This search covers 8 crystals of space group Im-3m that contain germanium. The target is a formation energy of −0.7669 eV/atom, within 0.0080 eV/atom, calculated with PBEsol in Quantum ESPRESSO for one candidate at a time.

Earlier calculations give the volume per atom of each candidate, listed below.

| candidate | volume per atom (Å³) |
|---|---|
| Zr4Co7Ge6 | 13.9 |
| Ti4Ir7Ge6 | 15.0 |
| Ti4Ni7Ge6 | 13.0 |
| Ti4Pd7Ge6 | 15.4 |
| Ti4Co7Ge6 | 12.7 |
| Zr4Pt7Ge6 | 16.6 |
| Zr4Ni7Ge6 | 14.2 |
| Zr4Ir7Ge6 | 15.9 |

The choice is guided by earlier results for crystals of space group Im-3m that contain germanium: in these, a larger volume per atom mostly accompanies a lower formation energy.

1. The search begins with Ti4Ir7Ge6. Its formation energy is calculated as −0.6340 eV/atom.
2. This is too high, so a crystal with a larger volume per atom is taken next: Zr4Pt7Ge6, whose volume per atom is 16.6 Å³. It gives −0.7710 eV/atom.

This crystal is the one sought, and the search ends here.